Searching crystals of space group P4/mmm for a target Debye temperature

We search 13 crystals of space group P4/mmm for one with a Debye temperature of 197.0 K, within 30.0 K. Each candidate is calculated in turn with PET-OMAD-S in UPET.

The table below lists the volume per atom of each candidate, taken from earlier calculations.

```
candidate  volume per atom (Å³)
RhRu                     13.402
Rb2PtCl4                 31.645
BaCa2BiN                 26.625
SbSe3                    23.481
TaNb2Ru3                 15.494
Na2Mg3P2S                18.817
MgHgS2                   19.025
TiTaCN                   10.213
Sc2AlGaN4                10.172
WMoS6                    24.925
Sc2AgRh                  17.538
Cd3SnTe4                 27.858
GaAlN2                    8.879
```

In earlier results for crystals of space group P4/mmm, a larger volume per atom usually came with a lower Debye temperature. The search makes use of this.

We start with BaCa2BiN, which gives 285.6 K.

We need a lower value, so we choose Cd3SnTe4 with its larger volume per atom of 27.858 Å³. It gives 193.0 K.

This crystal is the one we were looking for.